## Density of AlGa3As2P2 (Pm) as a function of share of Ga replaced by In

The share of Ga replaced by In at which the density of AlGa3As2P2 (Pm) comes to 4.409 g/cm³, within 0.030 g/cm³, is sought. Calculations were performed with PBE in VASP 6.6.1. No settings other than 0, 33.3, 66.7 and 100 % were considered in the calculations.

A first run is made at 100 %. It gives 4.589 g/cm³.

The extreme setting used first gave too high a value. Consequently, only the settings on one side were left to be tried, and the run with 33.3 % followed, yielding 4.351 g/cm³.

The target is enclosed by the runs at 33.3 % and 100 %. The intermediate setting 66.7 % is therefore used, and 4.487 g/cm³ is obtained.

The closest result, 4.351 g/cm³, was obtained with 33.3 %, but it lies outside the tolerance, as does the result for the other neighbouring setting. Of the two settings, 33.3 % and 66.7 %, neither reaches 4.409 g/cm³, which lies between their results. Linear interpolation gives about 48 %.